## The pressure at which HfNb2N3 (P-3m1) attains a prescribed lattice parameter a

This section determines, by calculation with PBEsol in Quantum ESPRESSO 7.5, the pressure that gives HfNb2N3 (P-3m1) a lattice parameter a of 3.115 Å to within 0.001 Å. At settings other than 0, 2.5, 5 and 7.5 GPa, no runs could be done.

At 5 GPa, the first calculation yields 3.107 Å. The current result is too low, and pressure usually shortens the lattice parameters. This fixes the side on which the next setting is chosen. At 2.5 GPa the calculation gives 3.115 Å. The result therefore agrees with the target of 3.115 Å within the tolerance, and no further run is needed.